## Matching a wanted band gap among crystals of two elements

Which of 10 crystals of two elements has a band gap of 0.852 eV, within 0.200 eV? To find out, the band gap is calculated with PBEsol+D3 in PySCF 2.15.1, one candidate at a time. These calculations start from structures that had already been relaxed with PBEsol. We already have the mean atomic mass of each crystal, as listed here.

```
candidate     structure  mean atomic mass (u)
SiO2             rutile                 20.03
GeO2             P3_221                 34.88
SiO2             P3_121                 20.03
SnO2             rutile                 50.24
MgF2             rutile                 20.77
SiC         zinc blende                 20.05
Na2S       antifluorite                 26.01
CO2              P3_121                 14.67
SnC         zinc blende                 65.36
K3Sb              Fm-3m                 59.76
```

The search is guided by earlier results for crystals of two elements, in which a higher mean atomic mass usually came with a smaller band gap. First up is SiO2 (rutile), which gives 5.181 eV. That is too high, so the next candidate should have a higher mean atomic mass: SnO2, at 50.24 u. It gives 0.713 eV. That matches the target of 0.852 eV within the tolerance, so the search ends with this crystal.